### Tuning the mean nearest-neighbour distance of SnSeS (Imma) through the thickness of a film with (110) faces

We look for the thickness of a film with (110) faces that gives SnSeS (Imma) a mean nearest-neighbour distance of 2.587 Å, within 0.003 Å, using PBE calculations in the unnamed plane-wave code. The available runs cover 5.4, 8.1, 10.8 and 13.5 Å and nothing in between.

At 5.4 Å, the first calculation yields 2.545 Å. With the first run at an extreme setting already falling short, the search can move in one direction only. It continues with 10.8 Å and obtains 2.596 Å. One result at 5.4 Å lies on one side of the target and one at 10.8 Å on the other, so we run at 8.1 Å in between and obtain 2.586 Å. With the target reached within the tolerance, no further runs are needed. In total the search took three runs.